### CaGe2O5 (P-1): which strain along [010] under uniaxial stress gave the band gap we were after

What we set out to find was the strain along [010] under uniaxial stress that brought the band gap of CaGe2O5 (P-1) to 2.349 eV within 0.010 eV, using PBE calculations in the unnamed code. Only the settings -1.5, 0, +1.5 and +3 % are admissible for the calculations.

Our first try was at −1.5 %, which came out at 2.430 eV. That first run, at the outermost setting, gave a value that was too high. Nothing lay past it, so we went the other way to 0 %, and the result was 2.428 eV.

The direction was right, but we had not gone far enough. We continued to +1.5 %, which came out at 2.383 eV. The linear estimate from the last two runs put the target at about +2.6 %, so we went to +3 %, the nearest available setting. That gave 2.321 eV. We had bracketed 2.349 eV between the neighbouring settings +1.5 % and +3 %, but both results missed it by more than the tolerance. +3 % was the closer, with 2.321 eV. If we drew a straight line between the two, it met the target at around +2.3 %.

The runs we described are gathered here in the order in which we carried them out.

```
strain (%)  band gap (eV)
−1.5                2.430
0                   2.428
1.5                 2.383
3                   2.321
```